The task is to find, among 12 crystals that contain lutetium, one with a bulk modulus of 66.7 GPa ± 5.0 GPa. Candidates are calculated one after another with SevenNet-0 in SevenNet. Earlier calculations give the volume per atom for every candidate, as the following table shows.

| candidate | structure | volume per atom (Å³) |
|---|---|---|
| LaLuYAlO6 | R3 | 13.6 |
| LuScAl2S6 | P2_1/c | 20.2 |
| LiLuRhSb | F-43m | 17.8 |
| LuTaO4 | P2_1/c | 12.5 |
| LuGaIn2 | P4/mmm | 22.7 |
| Lu2Hf2O7 | Fd-3m | 12.7 |
| Lu3Si5N9O | Pbcm | 11.7 |
| BaLuAl4Ge4 | P2/m | 23.0 |
| LuScNb2O8 | P2 | 12.4 |
| LuAgF4 | R-3m | 14.7 |
| LaLuTa2O8 | C2 | 13.0 |
| Lu3ScAl2Ga2O12 | R3 | 10.9 |

The choice of candidates is guided by a trend seen in earlier results for crystals that contain lutetium: where the volume per atom is larger, the bulk modulus is mostly lower.

Candidate 1 is LaLuYAlO6, giving 145.1 GPa. The value is too high. We move to a larger volume per atom and take LuScAl2S6 (20.2 Å³), which gives 69.8 GPa. With this the search is complete. This crystal meets the target of 66.7 GPa within the tolerance.